### Target mean nearest-neighbour distance for Ta2NbN3 (R32): search over biaxial strain in the (10-10) plane

Using SevenNet with SevenNet-l3i5, we vary the biaxial strain in the (10-10) plane for Ta2NbN3 (R32) until its mean nearest-neighbour distance comes to 2.212 Å, within 0.002 Å. The setting can take the values -1.6, -0.8, 0, +0.8 and +1.6 %, and runs at intermediate settings are not possible.

The first run, at 0 %, gives 2.223 Å. So far the result is too high. It is known that stretching a crystal usually moves its atoms apart. This points to -1.6 % as the next setting, which yields 2.202 Å. From the last two runs, a linear estimate gives -0.84 %. At -0.8 %, the closest available setting, the result is 2.212 Å. The result is close enough to 2.212 Å, and no further runs are needed.